Which of these 9 crystals of space group Pmm2 that contain tin has a maximum zone-centre phonon frequency without LO shift of 389 cm⁻¹, within 8 cm⁻¹? To find out, I calculate the maximum zone-centre phonon frequency without LO shift for one candidate at a time with PBE in GPAW.

Here is the mean nearest-neighbour distance of each candidate, as known from earlier calculations:

| candidate | mean nearest-neighbour distance (Å) |
|---|---|
| CdSnSeS | 2.67 |
| SiGeSn2 | 2.59 |
| SiSn | 2.58 |
| Si3Ge4Sn | 2.46 |
| Ca2TiSnO6 | 2.03 |
| SiGe2Sn | 2.52 |
| SnPbSeS | 2.88 |
| ZnSnAsP | 2.47 |
| GeSn2Pb | 2.78 |

For crystals of space group Pmm2 that contain tin, earlier results suggest that the mean nearest-neighbour distance and the maximum zone-centre phonon frequency without LO shift mostly move in opposite directions: a larger mean nearest-neighbour distance tends to mean a lower maximum zone-centre phonon frequency without LO shift. I chose the candidates with this in mind.

The first calculation, for SnPbSeS, gave 159 cm⁻¹. That is too low, so the next candidate has a smaller mean nearest-neighbour distance: SiSn, with 2.58 Å. It gave 382 cm⁻¹. Since that is close enough to 389 cm⁻¹, this crystal is the one the search was meant to find, and the search ends after two runs.